Which of 9 crystals that contain silver has a mean nearest-neighbour distance of 2.88 Å, within 0.03 Å? We calculate the mean nearest-neighbour distance for one candidate at a time with PBEsol in GPAW. For guidance, the table below gives the known mean atomic mass of every candidate.

| candidate | structure | mean atomic mass (u) |
|---|---|---|
| AgW3 | R-3m | 165 |
| Rb2AgSbI6 | P4/mmm | 116 |
| NaIn2AgS4 | C2/m | 61 |
| LiGa2AgS4 | I-42m | 48 |
| Cd2Ag2AsPO8 | Amm2 | 48 |
| LiZn2Ag | Heusler | 61 |
| Ag2Sn | R-3m | 111 |
| InAgO | C2/c | 80 |
| MgScAg2 | Heusler | 71 |

Earlier work on crystals that contain silver suggests a helpful rule for them: where the mean atomic mass is higher, the mean nearest-neighbour distance is mostly larger as well. This guides the choice.

The search opens with Rb2AgSbI6, and its mean nearest-neighbour distance is 3.12 Å. That is too high, so we turn to a crystal with a lower mean atomic mass: InAgO, whose mean atomic mass is 80 u. It gives 2.16 Å. The last two results, joined by a straight line, suggest a mean atomic mass of about 107 u. The closest remaining match is Ag2Sn, with 111 u, giving 2.87 Å. That makes it the crystal the search was after, and it ends after three runs.